Suppose we want the mean nearest-neighbour distance of HfTi2NiSi4 (Pm) to be 2.4162 Å, give or take 0.0006 Å. What biaxial strain in the (100) plane is needed? Calculations with r2SCAN, using VASP, will tell us. Runs are possible at -0.75, 0, +0.75 and +1.5 %, and at no other settings in between or beyond these.

Starting at 0 %, we obtain 2.4120 Å. With the value currently too low, we can use the fact that stretching a crystal usually moves its atoms apart. This points us to +0.75 %, which gives 2.4163 Å.

This is within the tolerance, so the search ends here. Interpolating between the runs we have made, exactly 2.4162 Å corresponds to about +0.733 %.